We want to find the biaxial strain in the (0001) plane at which AlGaIn2O6 (P-6m2) has a band gap of 2.00 eV, within 0.02 eV. The runs are done with PBE, using ABINIT. It is worth stating the constraint explicitly: the only settings available for runs are -4.5, -3, -1.5 and 0 %.

We begin at -3 % and obtain 1.89 eV. The value is below the target. With a single point the direction is not yet known, so a second run follows at -4.5 %. It gives 2.00 eV. This result is within the tolerance, so the search is finished.